Which of the crystals that contain molybdenum has the required Debye temperature

We look among 11 crystals that contain molybdenum for one with a Debye temperature of 571 K, to within 10 K. Each candidate is calculated separately with MACE-MPA-0 in MACE.

For each candidate we already have the mean nearest-neighbour distance from previous calculations, as listed here:

| candidate | structure | mean nearest-neighbour distance (Å) |
|---|---|---|
| Zr3Al2MoN2 | P3m1 | 2.384 |
| WMoN2 | P-3m1 | 2.175 |
| NbIr2MoSi2 | Pmn2_1 | 2.460 |
| NiRuMo | C2/m | 2.552 |
| HfWMo2N4 | P3m1 | 2.199 |
| TiMoSiC | P6_3mc | 2.220 |
| NbMo7 | C2/m | 2.739 |
| Al7Ir3WMo | P312 | 2.642 |
| CrMo2N3 | R32 | 2.098 |
| ZrHfMoSi6 | P2 | 2.585 |
| RuMoSi4 | Cmme | 2.548 |

For crystals that contain molybdenum, previous results indicate that the Debye temperature mostly falls as the mean nearest-neighbour distance rises: a larger mean nearest-neighbour distance tends to mean a lower Debye temperature. The choice of candidate follows this trend. First up is NbMo7, with a calculated Debye temperature of 439 K. That is below the target, so the next candidate should have a smaller mean nearest-neighbour distance: NbIr2MoSi2, whose mean nearest-neighbour distance is 2.460 Å. It gives 397 K. With NbIr2MoSi2, the value moved further from the target, which the rule of thumb did not predict. Mean nearest-neighbour distance alone is not enough, so we keep searching. To bring the value up toward the target, we try a smaller mean nearest-neighbour distance. CrMo2N3, at 2.098 Å, gives 694 K. A straight line through the last two results suggests a mean nearest-neighbour distance near 2.248 Å. TiMoSiC, at 2.220 Å, is the nearest remaining candidate and yields 566 K. This is close enough to the target, and the search among the candidates ends here after four runs.